Finding a wanted density among crystals that contain antimony

Which of 13 crystals that contain antimony has a density of 6.46 g/cm³, within 0.08 g/cm³? I calculate the density with MACE-MPA-0+D3(BJ) in MACE, one candidate at a time.

I do not need to calculate the mean atomic mass. It is known for all candidates and listed here.

```
candidate,mean atomic mass (u)
Sb2Se3 (Pnma),96.1
Sb2IBrO2 (P4mm),80.4
Sb8Te5SeS6 (Pm),94.2
Bi5SbTe8S (Cm),148.0
AlIn3SbP3 (Cm),73.3
LaSbO4 (Pbcn),54.1
ScSb3Te4Se2 (R3m),107.9
BiSbTe2Se (P2_1/m),133.0
Sb2Te2S (Cm),106.2
Sb3AsTe4Se2 (R3m),110.9
Sb2Te3 (R-3m),125.3
In3Sb3Te5SeS3 (Cm),101.5
In4SbAsP2 (P-42m),89.7
```

Among crystals that contain antimony, a higher mean atomic mass mostly goes with a higher density, as earlier results show. This tells me which candidate to try.

I begin the search with Bi5SbTe8S and obtain a density of 7.53 g/cm³.

Since the value is too high, I choose a crystal with a lower mean atomic mass, namely Sb3AsTe4Se2 at 110.9 u. Its result is 6.50 g/cm³.

That matches the target of 6.46 g/cm³, and I stop after two runs.